This search determines the strain along [0001] under uniaxial stress that brings the Fermi velocity of MoSiC2 (P3m1) to 3.86 ×10⁵ m/s, within 0.02 ×10⁵ m/s. Calculations use LDA and are performed in GPAW. Runs are available only at the following settings: -1.5, 0, +1.5 and +3 %.

Starting at +1.5 %, the result is 3.75 ×10⁵ m/s.

This is below the target. One run does not show in which direction to move, so a second run is made at +3 %. It gives 3.87 ×10⁵ m/s.

The search is terminated: the tolerance is satisfied after two runs.

Between the calculated points, 3.86 ×10⁵ m/s would be reached near +2.87 %, as obtained by interpolation.